The aim was to find which of 12 antimony-doped crystals has a maximum gap near the Fermi level of 0.9 eV to within 0.1 eV. Candidates were calculated one after another with GPAW 26.7.0 at the PBEsol level.

Earlier calculations provide the change in volume per atom for every candidate. These values are given below.

```
candidate	crystal structure	defect	change in volume (%)
Al2CS	R3m	Sb-doped, cell of 28 atoms	3.3
Al2GaAs3	P3m1	Sb-doped, cell of 24 atoms	1.9
Si7Ge3	R3m	Sb-doped, cell of 30 atoms	1.2
Ba2TiSnO6	Fm-3m	Sb-doped, cell of 40 atoms	2.4
Si4SnC5	P3m1	Sb-doped, cell of 40 atoms	2.0
GeC3O8	C2	Sb-doped, cell of 24 atoms	20.5
Si5Ge3	Pmm2	Sb-doped, +1.5% biaxial strain in the (001) plane, cell of 32 atoms	0.3
Ga5BAs6	Pmm2	Sb-doped, cell of 24 atoms	1.9
GeTe	R3m	Sb-doped, +1.6% biaxial strain in the (0001) plane, cell of 32 atoms	-1.3
AlP	wurtzite	Sb-doped, cell of 36 atoms	1.9
SiGe	I2_12_12_1	Sb-doped, cell of 32 atoms	1.7
SiGeO4	Cmmm	Sb-doped, cell of 24 atoms	8.0
```

Candidates were selected with the help of earlier results for antimony-doped crystals, which show that a larger change in volume per atom mostly coincides with a larger maximum gap near the Fermi level.

1. For Sb-doped SiGeO4, the first candidate, the maximum gap near the Fermi level was calculated as 1.5 eV.
2. As the value was too high, Sb-doped Al2CS was taken next because of its smaller change in volume per atom of 3.3 %. A value of 1.0 eV was obtained.

This crystal matches the target of 0.9 eV within the tolerance and was accordingly taken as the result of the search.